The question taken up next concerns NiAs2 (Pnnm): which biaxial strain in the (001) plane gives it a density of 6.933 g/cm³, to within 0.004 g/cm³? It is settled by calculations with PET-OMat-S in UPET 0.3.1. Calculations are available at 0, +0.75, +1.5 and +2.25 % and at no other settings.

A first calculation is made at 0 % and returns 6.968 g/cm³.

It is known that stretching a crystal usually lowers its density. Given a value that is too high, the search turns to +0.75 %, where the result is 6.935 g/cm³.

The target of 6.933 g/cm³ is thereby met within the tolerance, after two runs in all.